Pressure that gives NaLiNb2O6 (R3) the wanted lattice parameter c

Calculations with PBE in VASP 6.6.1 are used to find a suitable pressure for NaLiNb2O6 (R3). The target is a lattice parameter c of 13.8280 Å. The tolerance is 0.0200 Å. The available settings are limited to 0, 3, 6 and 12 GPa.

The first run is at 12 GPa. It gives 13.5900 Å. The current value is too low. It is known that pressure usually shortens the lattice parameters. The search therefore moves to 3 GPa, which gives 13.8755 Å.

One result at 3 GPa and one at 12 GPa lie on either side of the target. A run at 6 GPa falls between these settings. Its result is 13.7686 Å. The search ends without a match. The settings 3 GPa and 6 GPa are adjacent, and their results bracket the target of 13.8280 Å. Neither is close enough. The nearest result is 13.8755 Å, from 3 GPa. Interpolating linearly between them gives about 4.3 GPa.

The following table summarizes every run. Rows follow the order in which the runs were made.

```
pressure (GPa)    c (Å)
12              13.5900
3               13.8755
6               13.7686
```